We search 11 crystals that contain indium for a maximum zone-centre phonon frequency without LO shift of 317 cm⁻¹. The tolerance is 20 cm⁻¹. Candidates are calculated one at a time with SevenNet-0 in SevenNet 0.13.0.

Earlier calculations give the mean nearest-neighbour distance of each candidate. The table lists these values.

```
candidate          mean nearest-neighbour distance (Å)
CaInAsSe (R3m)                                   2.740
InAg5AsO6 (P312)                                 2.082
In4Ni6AuPd (Pmm2)                                2.535
Zr2InAuO6 (Pmm2)                                 2.062
Zn2Al3InO8 (Cm)                                  1.931
Sc3InO6 (R3)                                     2.090
InAgO2 (R-3m)                                    2.135
GaInS3 (R3c)                                     2.353
AlInS3 (R3c)                                     2.445
In4C3 (R-3m)                                     2.233
LaIn (CsCl type)                                 3.429
```

Among crystals that contain indium, a larger mean nearest-neighbour distance mostly goes with a lower maximum zone-centre phonon frequency without LO shift. Earlier results show this. It guides which candidate to try next.

1. Starting with In4C3, we obtain 565 cm⁻¹.
2. Above the target, so we move to a larger mean nearest-neighbour distance. CaInAsSe (2.740 Å) yields 198 cm⁻¹.
3. Linear estimate from the last two results: mean nearest-neighbour distance about 2.576 Å. Closest remaining candidate In4Ni6AuPd (2.535 Å) gives 244 cm⁻¹.
4. We are below the target. We pick a crystal with a smaller mean nearest-neighbour distance. That is GaInS3, with 2.353 Å, and it gives 330 cm⁻¹.

The target was 317 cm⁻¹. This crystal meets it, so the search stops here.